Volume per atom of Ta4CN (P31m) as a function of biaxial strain in the (0001) plane

A target volume per atom of 13.48 Å³, with a tolerance of 0.02 Å³, is set for Ta4CN (P31m). The required biaxial strain in the (0001) plane is located by calculations with PBEsol in Quantum ESPRESSO 7.5. No settings other than -1, -0.5, 0, +0.5 and +1 % can be used for runs.

The first run, at 0 %, gives 13.31 Å³.

Because stretching a crystal usually gives it more volume, and the value so far is too low, the search was moved to +1 %. A value of 13.48 Å³ was found.

This is within the tolerance, and the search ends after two runs.